## Determination of the biaxial strain in the (0001) plane at which SnC (P6_3mc) attains a specified minimum direct gap

The aim is a minimum direct gap of 1.53 eV (tolerance 0.05 eV) for SnC (P6_3mc), to be reached by adjusting the biaxial strain in the (0001) plane. All runs are carried out with CP2K at the PBEsol level. The available settings are restricted to 0, +1.2, +2.4 and +3.6 %.

The initial run is carried out at 0 % and gives 1.80 eV. At the outermost setting used in the first run, the value came out too high, which leaves only the settings on one side. Of these, +2.4 % is taken next and gives 1.38 eV. From a straight line through the two latest points, the target is expected at about +1.5 %. A run at +1.2 %, the nearest possible setting, gives 1.62 eV. The results for +1.2 % and +2.4 %, two adjacent settings, bracket the target of 1.53 eV, yet neither lies within the tolerance, so no setting can be given. Of the two, +1.2 % comes closest, with 1.62 eV. The target is reached at about +1.6 % when a straight line is drawn between the two results.